## A target formation energy among crystals of space group Cmcm

This search looks for a formation energy of -1.539 eV/atom, within 0.090 eV/atom, among 12 crystals of space group Cmcm. Each candidate is calculated in turn with WC in SIESTA 5.4.2.

Each candidate is listed with its known mean atomic mass.

| candidate | mean atomic mass (u) |
|---|---|
| TlCdI3 | 139.50 |
| BaZnO2 | 58.68 |
| TlPbI3 | 158.46 |
| Pd2Pt | 135.97 |
| TlGeI3 | 131.54 |
| SrZnO2 | 46.25 |
| CaSn | 79.39 |
| Ca3VN3 | 30.46 |
| Mg3VN3 | 23.70 |
| VPb3N3 | 102.08 |
| Ta3N5 | 76.61 |
| BaBiClO2 | 82.75 |

Among crystals of space group Cmcm, those with a higher mean atomic mass mostly have a higher formation energy, according to earlier results. The search uses this trend.

Our first candidate, BaZnO2, yields -2.233 eV/atom.

This falls short of the target. The next candidate has a higher mean atomic mass. We choose VPb3N3, with 102.08 u, which yields -0.004 eV/atom.

The last two results define a straight line. It meets the target at a mean atomic mass of roughly 72.19 u. We take Ta3N5 (76.61 u), the nearest candidate left, and obtain -1.418 eV/atom.

A total of three runs did not yield the wanted crystal. The search rule, together with these results, points to a mean atomic mass between 58.68 u and 76.61 u. None of the untried candidates has a mean atomic mass within these bounds. The result closest to the target was that of Ta3N5, at -1.418 eV/atom.